A value of the strain along [010] under uniaxial stress is sought for which AlGa3Sb4 (Amm2) has a transverse strain of -0.5 %, within 0.1 %. The transverse strain is calculated with LDA using VASP 6.6.1. No settings other than -2, -1, +1 and +2 % are available for runs.

Starting at -2 %, the calculation yields 0.5 %.

The current value being too high, the next setting is taken on the side indicated by the fact that a crystal that is stretched in one direction usually shrinks across it. At -1 %, 0.2 % is found.

A straight line through the last two runs reaches the target at about +1.3 %. The nearest available setting, +1 %, gives -0.2 %.

On a straight line through the last two results the target lies near +2.5 %. This is approximated by +2 %, which gives -0.5 %.

With this result inside the tolerance, the search is complete after four runs.